### Determination of the share of In replaced by Ga that gives InAs (zinc blende) a prescribed volume per atom

Calculations with PET-MAD-S 1.6 in UPET 0.3.1 are used to find the share of In replaced by Ga at which the volume per atom of InAs (zinc blende) comes to 24.42 Å³, allowing a deviation of 0.30 Å³. The available settings are restricted to 0, 25, 50, 75 and 100 %, and no intermediate values can be computed.

At 0 %, the starting point, the result is 28.41 Å³. The search began at a setting at the edge of the range, where the value proved too high. This leaves settings on a single side, of which 25 % comes next. Its result is 26.96 Å³. On a linear estimate from the preceding two runs, the target should be met near 69 %. The next run is at 75 %, the nearest setting available, and gives 24.21 Å³. This value lies within the tolerance, so no further runs are needed.

The following table gives all runs in the order in which they were made.

| share replaced (%) | volume per atom (Å³) |
|---|---|
| 0 | 28.41 |
| 25 | 26.96 |
| 75 | 24.21 |